Question: at which biaxial strain in the (001) plane does the density of ThIr2Si2 (P4/nmm) reach 12.445 g/cm³, within 0.020 g/cm³? Calculations with SevenNet-0 in SevenNet 0.13.0 are used to answer it. For this search, runs are limited to -1.5, 0, +1.5 and +3 %.

A first calculation at 0 % gives 12.720 g/cm³. The current value is too high. Since stretching a crystal usually lowers its density, the next run moves to +1.5 %, which gives 12.582 g/cm³. A straight line through the two latest results gives about +3.0 %. The nearest setting that can be used is +3 %. It gives 12.437 g/cm³. The result matches 12.445 g/cm³ within the tolerance. The search ends here.